### Candidates for a given band gap from crystals that contain tellurium

The goal is to find, among 13 crystals that contain tellurium, a crystal with a band gap of 1.652 eV. A deviation of 0.060 eV is accepted. The band gap of each candidate is computed separately with B3PW91 in PySCF. All calculations start from structures that PBE had already relaxed. For every candidate, the mean atomic mass is known in advance. It is listed below.

| candidate | structure | mean atomic mass (u) |
|---|---|---|
| Cd2TeSe | P3m1 | 108 |
| Tl3SbTe3 | R3m | 160 |
| Ge3SnTe3Se | Cm | 100 |
| SnPbTe2 | R-3m | 145 |
| ZnTe | zinc blende | 96 |
| Cd2TeSe | P-4m2 | 108 |
| Sc2GeTe4 | I-4m2 | 96 |
| Zn2TeSe | P-4m2 | 84 |
| Cd2TeSe | R3m | 108 |
| Hg3Te2Se | P3m1 | 156 |
| Zn3Te2Se | P3m1 | 88 |
| Cd4Te2SeS | Pm | 102 |
| HgCdTe2 | R3m | 142 |

Among crystals that contain tellurium, a higher mean atomic mass mostly goes with a smaller band gap. The search uses this rule to choose the next candidate.

1. First, Ge3SnTe3Se is calculated. The result is 1.043 eV.
2. The target is higher than this result. A candidate with a lower mean atomic mass is therefore chosen. Zn2TeSe, at 84 u, gives 2.064 eV.
3. A straight line through the last two results puts the target at a mean atomic mass of about 90 u. Of the crystals left, Zn3Te2Se comes nearest with 88 u, and it gives 1.666 eV.

This is the crystal that was looked for. No further candidates need to be checked.